This entry searches 11 crystals that contain magnesium for one with an effective electron mass of 0.43 mₑ, within 0.01 mₑ. Candidates are calculated one by one with MS2 in VASP. The calculations use structures relaxed beforehand with PBE.

The table below gives the band gap of every candidate. These values come from earlier calculations.

| candidate | structure | band gap (eV) |
|---|---|---|
| MgPbSeS | Pmm2 | 0.410 |
| LiMg6GaO8 | P4/mmm | 2.689 |
| MgSiN2 | Pna2_1 | 4.294 |
| MgH4BrClO2 | Cm | 5.045 |
| Mg4SiGeO8 | P3m1 | 4.132 |
| MgZn2CdO4 | Amm2 | 0.762 |
| Mg5HgO6 | P2/m | 1.522 |
| Mg4MnO5 | R-3m | 1.763 |
| Mg2Zn5CdSe8 | R3m | 1.350 |
| Mg5ZnO6 | P2/m | 3.628 |
| MgZnCd2Te4 | Cm | 1.337 |

Among crystals that contain magnesium, those with a larger band gap mostly have a larger effective electron mass. The search uses this.

The search starts with MgZnCd2Te4. The result is 0.11 mₑ. The result is below the target. LiMg6GaO8 has a larger band gap (2.689 eV) and is tried next. It gives 0.42 mₑ. This crystal meets the target. Done.